The task is to identify, among 12 films with (100) faces, a crystal whose ionisation energy equals 7.5 eV within 0.1 eV. Calculations are performed with PBEsol in Quantum ESPRESSO for one candidate at a time. The following table lists the band gap of each candidate, as known from earlier calculations.

```
candidate         crystal structure    film  band gap (eV)
MgZnO2(100)                    Pmmn   7.5 Å           0.63
In5SbAs4(100)                 I-4m2   8.8 Å           0.67
CdPbS2(100)                  Pmn2_1   3.9 Å           1.37
CsCuO(100)                     Cmcm   5.9 Å           0.73
LaInO3(100)                    Pnma  11.9 Å           2.25
GaAlN2(100)                  Pmn2_1   9.4 Å           2.43
MgZn2Te2Se(100)                Imm2   6.4 Å           1.70
Ga2In3SbAs4(100)               Imm2   8.5 Å           0.72
MgZn3Hg2O6(100)                  C2  10.1 Å           0.74
CsScF4(100)                   I-4m2   8.1 Å           6.37
GeO2(100)                  P4_12_12   7.4 Å           2.66
MgFeF4(100)                    Cmmm   6.7 Å           0.18
```

Among films with (100) faces, a larger band gap has in earlier results mostly gone together with a higher ionisation energy. The search uses this to decide which candidate to try.

The search starts with MgZnO2(100), whose ionisation energy is calculated to be 4.8 eV.

Because the last result is too low, we move to GeO2(100), whose band gap of 2.66 eV is larger. The calculation yields 7.5 eV.

Since the value falls inside the tolerance, the search ends here with this crystal as the one sought.